Target density for GaB2AsN2 (Cm): a search over biaxial strain in the (001) plane

At which biaxial strain in the (001) plane does the density of GaB2AsN2 (Cm) come to 5.302 g/cm³, within 0.010 g/cm³? Calculations with LDA, run in VASP 6.6.1, are used to settle this. Runs are possible only at the following settings: -1.2, 0, +1.2 and +2.4 %.

A first calculation at 0 % yields 5.480 g/cm³.

The value obtained so far is too high. Because stretching a crystal usually lowers its density, the search moves to +2.4 %, which gives 5.305 g/cm³. Since the result falls inside the tolerance, the search is complete after two runs.